Which of the 9 crystals that contain magnesium has a minimum optical phonon frequency of 64.9 cm⁻¹, to within 2.0 cm⁻¹? The minimum optical phonon frequency is calculated for one candidate at a time with r2SCAN in VASP. For reference, the table below lists the volume per atom of every candidate, taken from earlier calculations.

| candidate | volume per atom (Å³) |
|---|---|
| MgCd3TeSe3 (P3m1) | 29.957 |
| SrMgSi (P4/nmm) | 25.802 |
| MgSi (Cmcm) | 18.499 |
| RbMgSb (P4/nmm) | 34.183 |
| KMg4As2P (P4/mmm) | 24.682 |
| Mg2Ge (P4/nmm) | 20.215 |
| MgPd3 (Cu3Au type) | 15.206 |
| Ca2MgTe3 (P-3m1) | 30.416 |
| MgAl2Se4 (I-42m) | 25.221 |

Among crystals that contain magnesium, a larger volume per atom has mostly gone with a lower minimum optical phonon frequency in earlier results. The search uses this to decide which candidate to try.

The search starts with MgSi. Its minimum optical phonon frequency comes out at 95.0 cm⁻¹. The result lies above the target. We therefore move to a larger volume per atom and try MgAl2Se4 (25.221 Å³), which gives 94.4 cm⁻¹. As the value exceeds the target, a crystal with a larger volume per atom is chosen next. This is Ca2MgTe3, at 30.416 Å³, and the result is 64.9 cm⁻¹. The value is close enough to 64.9 cm⁻¹, so this is the crystal required.